**Matching an effective hole mass within crystals that contain sulfur**

We search 9 crystals that contain sulfur for an effective hole mass of 0.925 mₑ within 0.060 mₑ, running EV93 in VASP for one candidate after another. The geometries used here were relaxed with HSE06 in a separate step.

For each candidate, the band gap is already known from previous calculations:

```
candidate	band gap (eV)
Zn2HgS3 (P1)	1.2
Li2SeC2SN2 (P1)	4.5
Sc2TeS2 (Immm)	1.1
AlGaAg2S4 (P222_1)	2.1
ZnGa4As4S (R3m)	1.1
ZnIn4As4S (R3m)	0.4
AlGaAg2S4 (I-4)	2.1
ZnAl4As4S (R3m)	1.9
Sc4ZnAs4S (R3m)	1.6
```

For crystals that contain sulfur, earlier results link a larger band gap to a larger effective hole mass in most cases. This trend guides which candidate is tried next.

1. Starting with Li2SeC2SN2, we obtain an effective hole mass of 1.724 mₑ.
2. Above the target, so the search turns to a smaller band gap. AlGaAg2S4 (P222_1), at 2.1 eV, yields 0.914 mₑ.

This crystal matches the target of 0.925 mₑ, and the search ends after two runs.